# Looking through sheets that contain tellurium for the required ionisation energy

I have 15 sheets that contain tellurium to choose from, and I want one with an ionisation energy of 4.966 eV within 0.090 eV. I compute the ionisation energy for one candidate at a time, with r2SCAN+rVV10 in VASP.

Here are the known values of the band gap for the candidates, taken from earlier calculations.

```json
[
  {"candidate": "Sn2TeSe", "form": "2 layers", "band gap (eV)": 1.03},
  {"candidate": "PbPTe3", "form": "2 layers", "band gap (eV)": 1.24},
  {"candidate": "SnTe", "form": "3 layers", "band gap (eV)": 0.63},
  {"candidate": "WMoTe3Se", "form": "2 layers", "band gap (eV)": 1.18},
  {"candidate": "PbSb2Te4", "form": "2 layers", "band gap (eV)": 0.62},
  {"candidate": "GaTeCl", "form": "single layer", "band gap (eV)": 2.69},
  {"candidate": "Sb4Te3Se3", "form": "single layer", "band gap (eV)": 0.41},
  {"candidate": "Ge2TeSe", "form": "2 layers", "band gap (eV)": 0.97},
  {"candidate": "MoTe2", "form": "4 layers", "band gap (eV)": 0.96},
  {"candidate": "SnSb2Te4", "form": "2 layers", "band gap (eV)": 0.55},
  {"candidate": "SiTe2", "form": "single layer", "band gap (eV)": 1.66},
  {"candidate": "ScTeCl", "form": "single layer", "band gap (eV)": 2.29},
  {"candidate": "BiSb5Te6Se3", "form": "single layer", "band gap (eV)": 0.83},
  {"candidate": "Bi2Te3", "form": "parallel, Te over a deeper Te", "band gap (eV)": 0.88},
  {"candidate": "PtTeSe", "form": "single layer", "band gap (eV)": 0.65}
]
```

Among sheets that contain tellurium, earlier results show that a larger band gap mostly goes with a higher ionisation energy. I let this guide which candidate to try.

First I calculated SnSb2Te4, and the ionisation energy is 4.777 eV.

The value is too low. So the next pick is PtTeSe, whose band gap is larger, at 0.65 eV. It gives 5.587 eV.

The value is above the target. I therefore chose PbSb2Te4, with its smaller band gap of 0.62 eV, and got 4.918 eV.

This crystal is the one that matches the target of 4.966 eV, so the search is complete.